Here we search among crystals. There are 14 crystals that contain phosphorus to choose from. We want a density of 4.320 g/cm³ (within 0.200 g/cm³). Each calculation uses GPAW 26.7.0 with r2SCAN and covers one candidate.

Below is the known mean atomic mass of each candidate.

```
candidate           mean atomic mass (u)
TaNb2AsP2 (Cm)                     83.94
CsZn4AsP2 (P4/mmm)                 66.41
Al2SbP (P4/mmm)                    51.67
ZnSnAsP (Pmm2)                     72.50
KNa2PS4 (I-42m)                    30.54
Be2HgP2 (P-3m1)                    56.11
LiPSe2 (Cm)                        48.96
In3As2P (I-4m2)                    87.55
In3SbAsP (Cm)                      95.35
In4Sb2AsP (Pm)                    101.09
KIn2PC (P4mm)                      62.34
V2WP3 (P-62c)                      63.11
Si2GeP4 (P2_1/m)                   36.10
Al2SbP (R3m)                       51.67
```

We can use a trend seen in crystals that contain phosphorus. Those with a higher mean atomic mass mostly have a higher density.

We start with TaNb2AsP2. The result is 8.483 g/cm³.

Since the value exceeds the target, the next candidate should have a lower mean atomic mass. This is KNa2PS4, at 30.54 u, which yields 2.032 g/cm³.

Draw a straight line through the last two results. It puts the target at a mean atomic mass of about 49.48 u. Of the candidates left, LiPSe2 comes nearest, at 48.96 u. It gives 3.919 g/cm³.

Since the value is too low, a crystal with a higher mean atomic mass is chosen next. This is Al2SbP (P4/mmm), with 51.67 u, and it gives 4.293 g/cm³.

So this is the crystal that matches the target of 4.320 g/cm³. The search ends.